### Looking through crystals of space group Imma for a set value of transverse speed of sound

Runs with PET-OMat-S in UPET are made on 11 crystals of space group Imma, one candidate at a time, to find one with a transverse speed of sound of 2.636 km/s to within 0.040 km/s. Values of volume per atom already calculated for the candidates:

```
candidate  volume per atom (Å³)
Li2NiP2O7                  12.8
TaCo2O4                    11.6
HfVW                       17.3
LaAlRu                     20.2
CeFeRu                     17.0
NbCrMo                     15.7
ZnSnH6                     14.9
NbCoCu                     13.3
HfCoNi                     13.6
LiCo2O4                     9.4
ZrFePd                     16.3
```

Among crystals of space group Imma, a larger volume per atom has mostly gone with a lower transverse speed of sound in earlier results. The search uses this as a guide. The calculation for ZrFePd, the first candidate, gives 2.445 km/s. Below target, hence a candidate with a smaller volume per atom: NbCrMo, with 15.7 Å³, giving 2.388 km/s. The result for NbCrMo moved away from the target, against the rule of thumb, so volume per atom is not all that counts. The search goes on. Since that is too low, ZnSnH6 is run next for its smaller volume per atom (14.9 Å³). It gives 2.625 km/s. This is the crystal we were looking for, so the search stops here.